Target: an effective electron mass of 0.47 mₑ (tolerance 0.04 mₑ) among 10 crystals of four elements. I run PBEsol in VASP 6.6.1 on one candidate after another. The geometries come from an earlier relaxation with PBE. From earlier calculations I already have the minimum direct gap of each candidate:

| candidate | minimum direct gap (eV) |
|---|---|
| Zn2SiSnO6 (R3) | 1.782 |
| Sc3Zn2GaO8 (Cm) | 2.549 |
| CsKTeCl6 (F-43m) | 2.803 |
| LaYSc2O6 (P3m1) | 3.600 |
| AlGa2As2P (P3m1) | 0.717 |
| ZnPbSeS (P3m1) | 0.935 |
| YAlGa4N6 (Cm) | 2.059 |
| KLaTi2O6 (Amm2) | 2.492 |
| CaHfAl2O6 (R32) | 3.726 |
| AlGaIn2S6 (R3) | 0.750 |

I go by a trend from earlier results for crystals of four elements: the ones with a larger minimum direct gap mostly also have a larger effective electron mass. First candidate: LaYSc2O6. Its effective electron mass comes out as 1.04 mₑ. Since the value is too high, I pick YAlGa4N6, whose minimum direct gap is smaller at 2.059 eV. Result: 0.21 mₑ. A straight line through the last two results puts the target at a minimum direct gap of about 2.542 eV. Of the candidates left, Sc3Zn2GaO8 is nearest (2.549 eV), and it gives 0.38 mₑ. Taking the last two results as a straight line, the target lies at a minimum direct gap near 2.808 eV, so I calculate CsKTeCl6 (2.803 eV) next: 0.65 mₑ. No match found. I made four runs in total. The data so far and the search rule suggest the crystal should have a minimum direct gap from 2.549 eV to 2.803 eV, but every candidate left untried falls outside that range. The closest was Sc3Zn2GaO8 (0.38 mₑ).